Selection among crystals of space group Fddd by maximum zone-centre phonon frequency without LO shift

A crystal with a maximum zone-centre phonon frequency without LO shift of 332.5 cm⁻¹ within 50.0 cm⁻¹ is sought among 11 crystals of space group Fddd. The calculations, performed one candidate at a time, employ PET-OMAD-S in UPET. The mean atomic mass of each candidate, already known, is listed below.

```
candidate  mean atomic mass (u)
Ga2Ru                     80.17
TiSi2                     34.68
RuB2                      40.90
LiAuTe                   110.50
ZrAl2                     48.40
AgAuSe                   127.94
NaC8                      13.23
Al2Ru                     51.68
Na2Pd3Se4                 75.68
BaC8                      25.94
In2Ru                    110.24
```

For crystals of space group Fddd, prior data suggest that the mean atomic mass and the maximum zone-centre phonon frequency without LO shift move in opposite directions: a higher mean atomic mass mostly coincides with a lower maximum zone-centre phonon frequency without LO shift. This relation is used to guide the search. The first candidate is AgAuSe, with a calculated maximum zone-centre phonon frequency without LO shift of 236.1 cm⁻¹. The value lies below the target. The next candidate, LiAuTe, has a lower mean atomic mass of 110.50 u and gives 315.4 cm⁻¹. This identifies the crystal sought, and no further candidates need to be examined.